## A crystal with a wanted Drude plasma energy among crystals that contain magnesium

Suppose a Drude plasma energy of 6.6 eV is required, within 0.1 eV. Which of 11 crystals that contain magnesium provides it? We calculate candidates one at a time, using VASP 6.6.1 with PBE. The Fermi velocity of each candidate is known from earlier calculations and is listed in the table below.

```
candidate              mean Fermi velocity (×10⁵ m/s)
MgNi2Sn (Heusler)                                6.40
MgCuSn (half-Heusler)                            9.77
MgAg3 (Cu3Au type)                              12.02
MgCd2Ag (Heusler)                               13.03
LiMg2Ge (Heusler)                                7.79
MgPd (CsCl type)                                 7.90
LiMg2Ga (Heusler)                                6.89
MgIn3 (Cu3Au type)                              12.30
MgScAg2 (Heusler)                                4.88
Mg3Al (Cu3Au type)                              10.09
MgB2 (P6/mmm)                                    8.37
```

Here we rely on earlier results for crystals that contain magnesium, in which a higher Fermi velocity mostly goes together with a higher Drude plasma energy.

1. Starting with Mg3Al, the calculation gives a Drude plasma energy of 8.0 eV.
2. To bring the result down, the search picks a crystal with a lower Fermi velocity: LiMg2Ga (6.89 ×10⁵ m/s). It gives 4.5 eV.
3. Next, a linear estimate gives a Fermi velocity of about 8.81 ×10⁵ m/s, and MgB2, with 8.37 ×10⁵ m/s, is the closest candidate left. It gives 7.1 eV.
4. Drawing a straight line through the last two points suggests a Fermi velocity of roughly 8.09 ×10⁵ m/s. We take MgPd, with 7.90 ×10⁵ m/s, and obtain 7.6 eV.
5. Contrary to expectation, MgPd takes us further from the target, a sign that Fermi velocity is not all that counts. We continue searching. To bring the value down, LiMg2Ge is calculated (Fermi velocity 7.79 ×10⁵ m/s, lower): 6.6 eV.

That result matches the target of 6.6 eV, and the search stops after five runs.